Calculations with PBEsol, run in VASP, were used to find the biaxial strain in the (0001) plane that brings the density of Mg3Ir (P6_3/mmc) to 5.86 g/cm³, allowing a deviation of 0.02 g/cm³. Calculations for this entry are available only at 0, +1.5, +3 and +4.5 %.

The first run, at 0 %, gives 6.01 g/cm³.

Given that stretching a crystal usually lowers its density, a result that is too high calls for a move toward +1.5 %. The run there gives 5.87 g/cm³.

The result lies within the allowed deviation from the target, so the search ends after two runs.